Our task is to find, among 14 films that contain selenium, a crystal whose work function equals 4.9 eV within 0.1 eV. Calculations with r2SCAN in VASP are carried out for one candidate at a time.

The mean nearest-neighbour distance of each candidate is known from earlier calculations and is listed in the following table.

| candidate | crystal structure | film | mean nearest-neighbour distance (Å) |
|---|---|---|---|
| NiSe(10-10) | NiAs type | 12.6 Å | 2.4522 |
| PdTeSe(11-20) | P3m1 | 5.9 Å | 2.5343 |
| PdSe2(001) | Pa-3 | 9.4 Å | 2.4507 |
| Rb2Pd3Se4(010) | Fddd | 11.3 Å | 2.6684 |
| LaSe(110) | rock salt | 12.8 Å | 2.9930 |
| InAgSe2(11-20) | R-3m | 9.9 Å | 2.6591 |
| Al2GaInTe3Se(010) | Immm | 8.8 Å | 2.8411 |
| In2TeSe(11-20) | R-3m | 8.5 Å | 2.8687 |
| GaIn2Te2Se(11-20) | P3m1 | 4.2 Å | 2.7403 |
| Sn2TeSe(11-20) | R-3m | 6.5 Å | 2.9454 |
| TaNbSe8(100) | P422 | 11.8 Å | 2.5793 |
| SnPb2Se3(100) | I4/mmm | 6.4 Å | 2.9524 |
| Cu2GeSe3(100) | Imm2 | 6.0 Å | 2.3519 |
| SnSe(110) | rock salt | 10.5 Å | 2.8758 |

For films that contain selenium, earlier results indicate that the work function is mostly smaller where the mean nearest-neighbour distance is larger. The choice of candidate is guided accordingly.

1. The search starts at NiSe(10-10), whose calculated work function is 5.2 eV.
2. Too high a value calls for a larger mean nearest-neighbour distance. The next candidate is PdTeSe(11-20), at 2.5343 Å, and it yields 5.1 eV.
3. The last two results suggest, on a straight line, a mean nearest-neighbour distance of about 2.6985 Å. We therefore calculate Rb2Pd3Se4(010), whose mean nearest-neighbour distance of 2.6684 Å is the closest remaining, and obtain 4.2 eV.
4. Joining the last two results by a straight line, we expect the target at a mean nearest-neighbour distance of roughly 2.5641 Å. Among the candidates left, TaNbSe8(100) (2.5793 Å) is nearest, and its result is 5.4 eV.
5. A linear estimate from the last two results places the target near a mean nearest-neighbour distance of 2.6164 Å. The closest remaining candidate is InAgSe2(11-20), with 2.6591 Å. It yields 4.9 eV.

This meets the requirement, and the search is complete after five runs.